Which strain along [001] under uniaxial stress gives ZrHf3Ta2N6 (C2) a volume per atom of 11.19 Å³, within 0.01 Å³? Each run is a PET-OMAD-S calculation in UPET 0.3.1. Only the settings -1.2, 0, +1.2 and +2.4 % are open for runs.

At -1.2 % the calculation gives 11.00 Å³. The last result is too low, and stretching a crystal usually gives it more volume. The next run therefore uses 0 % and gives 11.06 Å³.

From a linear estimate, the target lies at about +2.6 %. Running the nearest setting, +2.4 %: 11.19 Å³. That lies close enough to the target of 11.19 Å³, and the search stops here after three runs.

The table gives every run in the order it was carried out.

| strain (%) | volume per atom (Å³) |
|---|---|
| -1.2 | 11.00 |
| 0 | 11.06 |
| 2.4 | 11.19 |